Suppose we want a crystal with a band gap of 2.08 eV, give or take 0.05 eV, among 10 films with (010) faces. We calculate the band gap of the candidates one by one with PBE, using VASP. For each candidate, the mean nearest-neighbour distance is known from previous calculations. These values are collected here.

| candidate | crystal structure | film | mean nearest-neighbour distance (Å) |
|---|---|---|---|
| Ga4InSb2As3(010) | Imm2 | 8.5 Å | 2.553 |
| LaTiSi2(010) | Pmc2_1 | 18.9 Å | 2.615 |
| BaSb2(010) | C2/m | 12.9 Å | 3.128 |
| MgZnO2(010) | Cm | 5.0 Å | 1.919 |
| HfTaSi(010) | Amm2 | 7.1 Å | 2.673 |
| Pb3TeSe2(010) | C2/m | 13.4 Å | 2.950 |
| TaW(010) | Cmmm | 9.2 Å | 2.747 |
| Al2GaP3(010) | Imm2 | 11.7 Å | 2.360 |
| Al4As3P(010) | Cm | 10.0 Å | 2.412 |
| Na2PtO2(010) | Immm | 7.0 Å | 2.146 |

Earlier results for films with (010) faces show that those with a larger mean nearest-neighbour distance mostly have a smaller band gap. We used this to guide our choice of candidates.

The first candidate is TaW(010), and its band gap comes out as 0.00 eV. We need to bring the value up, so the next crystal should have a smaller mean nearest-neighbour distance. We pick MgZnO2(010) (1.919 Å) and get 2.10 eV. So this is the crystal that was sought, and the search ends at this point.